This section determines, by calculation with PBEsol in GPAW 26.7.0, the biaxial strain in the (010) plane that gives HfTa2V2C5 (Immm) a strain normal to the plane of 0.52 % to within 0.06 %. At settings other than -1.6, -0.8, +0.8 and +1.6 %, no runs could be done.

The search begins at -0.8 %, where the result is 0.27 %.

The current result is too low, and a crystal that is stretched in a plane usually gets thinner across it. This fixes the side on which the next setting is chosen. At -1.6 % the calculation gives 0.55 %.

This lies within the tolerance, and the search ends after two runs.